The question was at which share of Zn replaced by Mg the energy of mixing of Zn4SeS3 (Pmm2) reaches 17.1 meV/atom, within 0.8 meV/atom. It was answered by calculations with r2SCAN in VASP. Only 0, 25, 50 and 75 % are available as settings for these runs.

A value of 14.1 meV/atom was obtained from the first run, at 50 %.

Too low a value was obtained, and one run does not show which way to go. A second run at 0 % gave 0.0 meV/atom.

The last step went the wrong way, so 75 %, on the other side, was run next. It gave 16.6 meV/atom.

The tolerance is met by this value, so the search was concluded.